We look among 11 crystals that contain aluminium for one with a Debye temperature of 181.56 K, within 20.00 K. The Debye temperature is calculated for one candidate at a time, with MACE-MPA-0 in MACE. We already know the mean atomic mass of all candidates. The table shows it.

```
candidate       structure  mean atomic mass (u)
Al2In2Sb3As          Amm2                 90.48
LaSc2AlO6              R3                 35.18
AlCoNi       half-Heusler                 48.20
Al2AgAu                Pm                 89.70
NbAl5Pt2           I4/mmm                 77.25
AlGa2Sb2As             Cm                 80.81
Al2Ga3InSb6            Cm                 92.38
Al4PN3                 Cm                 22.62
Zr2AlSi2             Immm                 53.12
AlGaB2O6              R-3                 21.43
AlIn2Sb3            I-4m2                103.65
```

This trend holds for crystals that contain aluminium in earlier results: a higher mean atomic mass mostly means a lower Debye temperature. It guides the next choice.

The first candidate is Al2AgAu. Its Debye temperature comes out at 242.01 K.

This is too high, so a crystal with a higher mean atomic mass is next: AlIn2Sb3, with 103.65 u. It gives 199.78 K.

This is the crystal sought. In total, two runs were made.